Among 14 crystals of space group P3m1, we look for a band gap of 2.0 eV, within 0.1 eV, and run LDA+SOC in GPAW on one candidate at a time. A relaxation with PBE precedes these calculations and fixes the structures. For every candidate, we know the mean atomic mass in advance, as the table shows.

```
candidate,mean atomic mass (u)
HfNb2SiC2,69
ScGaN2,36
Zn2SeS,60
HfV2SiC2,55
ScAlN2,25
GaInSbAs,95
MgCdS2,50
Cd2SeS,84
ScBN2,21
MgCdTe2,98
Ga3As2P,65
MgCdSe2,74
ScInN2,47
HfTa2SiC2,99
```

Earlier results for crystals of space group P3m1 show that those with a higher mean atomic mass mostly have a smaller band gap. This guides the choice of candidates.

The first candidate is Cd2SeS, and its band gap comes out as 0.3 eV. The result falls short of the target. We therefore pick ScGaN2, whose mean atomic mass is lower at 36 u, and obtain 2.0 eV. This crystal is the one the search looks for, so it ends here.